## Crystals that contain arsenic with a desired mean nearest-neighbour distance

Using UPET with PET-OMat-S, we screen 10 crystals that contain arsenic one by one for a mean nearest-neighbour distance of 2.66 Å within 0.03 Å.

For guidance, the mean atomic mass of each candidate is listed:

```
candidate	structure	mean atomic mass (u)
SrLiAs	P-6m2	56.49
Ga6As3PN2	P1	58.51
BaPd2AsP	P4mm	91.21
MgCd5As4	P-42m	88.60
Al3In2As3N8	Pm	40.46
CdSnAs2	R-3m	95.24
GaAlAs2	Cm	61.64
Al2In3Sb4As	R3m	96.04
Al4Sb2AsP	Pm	57.17
TaNb3As2P2	C2	83.93
```

Earlier results show that crystals that contain arsenic with a higher mean atomic mass mostly have a larger mean nearest-neighbour distance. The selection follows this trend.

For Al2In3Sb4As, the first candidate, the mean nearest-neighbour distance is 2.73 Å.

The result exceeds the target. Next is BaPd2AsP, with a lower mean atomic mass of 91.21 u, which yields 2.67 Å.

This crystal fulfils the requirement, and the search is complete after two runs.